To find the biaxial strain in the (0001) plane that gives Zn2HgS3 (P3m1) an in-plane stress of 0.61 GPa within 0.10 GPa, I ran a series of Stillinger-Weber calculations with LAMMPS. I could run the calculations only at the following settings: -1, -0.5, +0.5 and +1 %.

A first run at -1 % resulted in -1.20 GPa. The last result was too low, and because more stretching needs more tensile stress, the following run used -0.5 %. It returned -0.63 GPa. A linear estimate from the last two results puts the target near +0.59 %. I used the closest available setting, +0.5 %, which gave 0.67 GPa. This falls within the tolerance, and the search was complete.

For reference, every run mentioned in this article appears in the table below, in the sequence in which it was made.

```
strain (%)  in-plane stress (GPa)
-1                          -1.20
-0.5                        -0.63
0.5                          0.67
```